## Target maximum zone-centre phonon frequency without LO shift: candidates among crystals of four elements

Using MACE with MACE-MPA-0, we calculate the maximum zone-centre phonon frequency without LO shift of 12 crystals of four elements one by one until one comes to 496.18 cm⁻¹, within 20.00 cm⁻¹.

The mean atomic masses of the candidates, known in advance, are:

| candidate | structure | mean atomic mass (u) |
|---|---|---|
| TiNbCo9W | P4mm | 71.25 |
| MnCoNiPd | Pmm2 | 69.75 |
| YGaIn2Sb4 | Pmm2 | 109.41 |
| ZnAl4CdO8 | F-43m | 29.55 |
| Mg6ZnCdSe8 | C2/m | 59.71 |
| SiGe2PbTe5 | Cm | 113.17 |
| Al3In2Sb4As | Imm2 | 87.25 |
| SrSc2NbO6 | Pmc2_1 | 36.64 |
| Si4Ge2PbC3 | P3m1 | 50.08 |
| CsAlSO | Pmm2 | 51.99 |
| HfTi2VO8 | P2 | 37.76 |
| YAlFe3Si | P6_3/mmc | 51.92 |

In earlier results for crystals of four elements, the mean atomic mass and the maximum zone-centre phonon frequency without LO shift mostly moved in opposite directions, with a higher mean atomic mass matching a lower maximum zone-centre phonon frequency without LO shift. This informs which candidate comes next.

Starting with Al3In2Sb4As, we obtain 295.86 cm⁻¹.

This is too low, so the next candidate has a lower mean atomic mass: MnCoNiPd, with 69.75 u. It gives 215.91 cm⁻¹.

The result for MnCoNiPd moved away from the target, against the rule of thumb, so the mean atomic mass is not all that counts. The search continues. To raise the value, the next candidate has a lower mean atomic mass. This is HfTi2VO8 at 37.76 u, giving 760.64 cm⁻¹.

The straight line through the last two results reaches the target at a mean atomic mass of about 53.29 u. Next is CsAlSO, whose mean atomic mass of 51.99 u is nearest, and the result is 502.54 cm⁻¹.

This is within the tolerance, so this crystal is the one sought.